I search 12 crystals of three elements for an effective electron mass of 0.14 mₑ, within 0.02 mₑ. Each candidate gets its own PBE calculation in Elk. The structures come from an earlier relaxation with r2SCAN, not with the method used here. From earlier calculations, the candidates have the following values of minimum direct gap.

```
candidate         minimum direct gap (eV)
InAgO2 (R-3m)                       1.045
LaAgO2 (R-3m)                       3.146
ScAgO2 (R-3m)                       2.839
NaNbN2 (R-3m)                       1.337
Cs2ClF (R-3m)                       5.032
LuYO3 (P3m1)                        4.202
Al2SbAs (P-4m2)                     0.720
Mg2TeS (P4/mmm)                     1.261
NaTaN2 (R-3m)                       1.918
Zn4TeSe3 (P-43m)                    1.049
AlIn3P4 (P-43m)                     1.202
CdZnS2 (R3m)                        1.330
```

Among crystals of three elements, a larger minimum direct gap mostly goes with a larger effective electron mass, according to earlier results. That guides which candidate I try. I start with NaTaN2, which gives 0.62 mₑ. Since the result lies above the target, I pick Al2SbAs, whose minimum direct gap is smaller at 0.720 eV. It gives 0.13 mₑ. It falls within the tolerance, so this crystal is the one, found after two runs.